The question addressed here was at which share of O replaced by N the density of states near the Fermi level of SrLaCuO4 (I4mm) would equal 0.45 states/eV per atom to within 0.01 states/eV per atom. It was answered with PBEsol calculations in VASP. The grid of settings comprised 0, 5, 12.5 and 25 % only.

Starting at 5 %, we obtained 0.30 states/eV per atom. A second run was needed to determine the direction, because the value was too low. At 25 % it gave 0.46 states/eV per atom.

This lay close enough to the target of 0.45 states/eV per atom, and the search stopped after two runs. Interpolation between the runs placed exactly 0.45 states/eV per atom at about 23.75 %.